Which of these 9 crystals that contain zirconium has a longitudinal speed of sound of 6.637 km/s, within 0.090 km/s? To answer that, the candidates were calculated one at a time with SevenNet-0 in SevenNet.

Here is the mean nearest-neighbour distance of each candidate, taken from earlier calculations:

```
candidate           mean nearest-neighbour distance (Å)
Zr2TaNbN4 (Pmm2)                                  2.237
Zr2TeC (P6_3/mmc)                                 2.532
ZrVCN (R3m)                                       2.147
Sr2ZrRuO6 (P4/mmm)                                2.185
ZrTi2NbO8 (Imm2)                                  1.986
ZrTi2TaO8 (Cmm2)                                  1.995
La2ZrPbO6 (R-3)                                   2.225
Zr2HfN3 (P-3m1)                                   2.279
ZrHfGe2O6 (R3m)                                   2.018
```

The choice is guided by earlier results for crystals that contain zirconium: in those, a larger mean nearest-neighbour distance mostly came with a lower longitudinal speed of sound.

For the first run I took Zr2TaNbN4, and the result is 6.931 km/s.

The value is too high. Going to a larger mean nearest-neighbour distance leads to Zr2HfN3 at 2.279 Å, which gives 6.569 km/s.

This crystal is the answer, since its result is within the tolerance of the target.